Searching among crystals that contain magnesium for a given mean nearest-neighbour distance

Which of 11 crystals that contain magnesium has a mean nearest-neighbour distance of 2.31 Å, within 0.03 Å? We calculate the mean nearest-neighbour distance for one candidate at a time, using revPBE in GPAW. The mean atomic mass of every candidate is known beforehand and is shown below.

```
candidate             mean atomic mass (u)
Y2MgAu2Sn (P3m1)                     119.1
MgAl2C2 (P-3m1)                       20.5
MgNi3Si (Pm-3m)                       45.7
MgTe (wurtzite)                       76.0
Mg2Pt (antifluorite)                  81.2
MgSnS2 (P4/mmm)                       51.8
MgAu2C2 (P-3m1)                       88.5
Y2MgTe4 (P-6m2)                      101.8
MgO (zinc blende)                     20.2
Mg3Sn (Cu3Au type)                    47.9
MgZn2SeS2 (P3m1)                      49.7
```

We can make use of earlier results for crystals that contain magnesium. In those, the mean atomic mass and the mean nearest-neighbour distance mostly rise together, so a higher mean atomic mass points to a larger mean nearest-neighbour distance.

Our first calculation is for Y2MgAu2Sn. The mean nearest-neighbour distance is 2.89 Å. The value is above the target. We therefore choose Mg2Pt, which has a lower mean atomic mass of 81.2 u, and obtain 2.74 Å. Too high. To bring the value down, we move to a lower mean atomic mass. The next candidate is MgNi3Si with 45.7 u, and it gives 2.31 Å. That is close enough to 2.31 Å, and the search ends with this crystal.